At what thickness of a hydrogen-capped film with (001) faces does the ionisation energy of SiGe (Pmma) reach 4.62 eV, within 0.03 eV? We answer this with LDA calculations in VASP. The geometries used here come from an earlier relaxation with PBEsol. We can carry out calculations at 5.5, 11.1, 16.6 and 22.2 Å, and at no other settings.

The first run, at 11.1 Å, gives 4.87 eV. The value is above the target. With only one point the direction is unclear, so a second run at 16.6 Å was made, giving 4.70 eV. Right direction, not far enough: the run at 22.2 Å yields 4.62 eV. This is close enough to 4.62 eV, and the search ends after three runs.